### Minimum direct gap of PbSe (rock salt) and the biaxial strain in the (001) plane required for a given value

This entry determines, by calculations with PBE+rVV10L in VASP, the biaxial strain in the (001) plane that brings the minimum direct gap of PbSe (rock salt) to 0.381 eV within 0.010 eV. Runs can be performed only at -2, -1, 0, +1 and +2 %.

The initial run is made at 0 % and gives 0.325 eV. With the value too low and only one run available, the direction is unknown, and a second run at -2 % returns 0.187 eV. Linear estimation from the last two runs suggests +0.8 %. Taking the nearest available setting, +1 %, one obtains 0.376 eV. This falls within the tolerance of the target, so the search ends.